Mean nearest-neighbour distance of Sc2AlGaO6 (P-6m2) as a function of biaxial strain in the (0001) plane

We want the biaxial strain in the (0001) plane at which Sc2AlGaO6 (P-6m2) has a mean nearest-neighbour distance of 1.9342 Å, with a tolerance of 0.0008 Å. Each run is a PBEsol calculation in SIESTA. For this question, the set of allowed settings is fixed: -3.6, -2.4, -1.2 and 0 %.

At -1.2 %, the first run gives 1.9404 Å. The next run uses -2.4 % and gives 1.9339 Å. This choice follows from two facts: the value so far is too high, and stretching a crystal usually moves its atoms apart. The result meets the target of 1.9342 Å within the tolerance. The search stops here. Exactly 1.9342 Å would lie at about -2.34 %, by interpolation between the runs.